Problem: find one of 10 sheets that contain iodine with a band gap of 2.266 eV, allowing 0.060 eV. Calculations use rev-vdW-DF2 in Quantum ESPRESSO, one candidate at a time.

For each candidate, the mean nearest-neighbour distance from earlier calculations is:

| candidate | form | mean nearest-neighbour distance (Å) |
|---|---|---|
| Ge2IN | single layer | 2.1835 |
| TiAsI | single layer | 2.6303 |
| YCI | single layer | 2.2539 |
| TlI | 2 layers | 3.3181 |
| SrPbPI | single layer | 2.9931 |
| CdI2 | 2 layers | 3.0113 |
| TlAuI4 | single layer | 2.8197 |
| SbI3 | single layer | 3.0488 |
| GeI2 | 4 layers | 3.0175 |
| PbIBr | single layer | 3.1241 |

Among sheets that contain iodine, a larger mean nearest-neighbour distance mostly goes with a larger band gap, according to earlier results. The search uses this rule. Start with PbIBr. The result is 2.706 eV. This result is too high. A crystal with a smaller mean nearest-neighbour distance is tried next. That is CdI2, with a mean nearest-neighbour distance of 3.0113 Å. It gives 2.244 eV. The condition is satisfied, and the search is complete after two runs.